Finding a chosen static permittivity in one of the crystals with the half-Heusler structure

Candidates: 10 crystals with the half-Heusler structure. Wanted: a static permittivity of 24.97, tolerance 0.70. The static permittivity is computed candidate by candidate with PBE in VASP 6.6.1. For each candidate, the band gap is already known from earlier calculations. The values are:

\begin{tabular}{lr}
\hline
candidate & band gap (eV) \\
\hline
HfPtSi & 1.275 \\
NaBeAs & 1.623 \\
ZrCoSb & 1.056 \\
ZrPtSi & 1.335 \\
TiPtSi & 0.881 \\
TiPtGe & 0.866 \\
LiZnP & 1.336 \\
NaLiS & 3.092 \\
KNaO & 1.676 \\
TiPtSn & 0.781 \\
\hline
\end{tabular}

Among crystals with the half-Heusler structure, a larger band gap mostly goes with a lower static permittivity. This is known from earlier results. The search uses it to pick candidates.

Starting candidate: KNaO, with 9.71.

That is too low. Next comes a crystal with a smaller band gap: TiPtSn, at 0.781 eV. It gives 26.42.

Linear estimate: band gap about 0.859 eV. Closest left: TiPtGe, at 0.866 eV. Value: 24.88.

This is the crystal that was looked for. The search ends here.